# Matching a target lattice parameter a within a set of crystals of space group P-4m2 that contain carbon

Using PBEsol in the unnamed code, we look for a crystal with a lattice parameter a of 4.0164 Å, within 0.0200 Å, among 9 crystals of space group P-4m2 that contain carbon. The candidates are calculated one by one.

Each candidate comes with a known mean atomic mass, shown in this table.

```
candidate    mean atomic mass (u)
In2Co3Ni3C2                    61
Mg2Co3Ni3C2                    43
TiTaC2                         63
GePb2C                        125
TiWC2                          64
GeSn4C3                        73
MoSiC2                         37
Si4GeC3                        28
Si2GeC                         35
```

Among crystals of space group P-4m2 that contain carbon, earlier results show the lattice parameter a mostly rising with the mean atomic mass: a higher mean atomic mass usually means a larger lattice parameter a. This guides the search.

First we calculate TiTaC2 and obtain 3.3550 Å. We need a higher result, which points to a higher mean atomic mass. GePb2C, with 125 u, gives 4.0127 Å. This lies within the tolerance of the target, so we have found our crystal.